## The electron affinity of GaAs (wurtzite) as a function of thickness of a film with (10-10) faces

Using HSE06@PBE in GPAW 26.7.0, we search for the thickness of a film with (10-10) faces that gives GaAs (wurtzite) an electron affinity of 3.632 eV, within a tolerance of 0.010 eV. The geometries come from an earlier relaxation with PBEsol. In this set of calculations, runs are possible at 3.5, 6.9, 10.4 and 13.9 Å and nowhere in between.

Our first calculation is at 13.9 Å, and it gives 3.745 eV. We started at the edge of the range and landed too high. From here the search can only go one way, so we try 6.9 Å. This gives 3.612 eV. The target now lies between the results at 6.9 Å and 13.9 Å, so we try 10.4 Å, which lies in between. It gives 3.636 eV. This is within the tolerance, and no further runs are needed.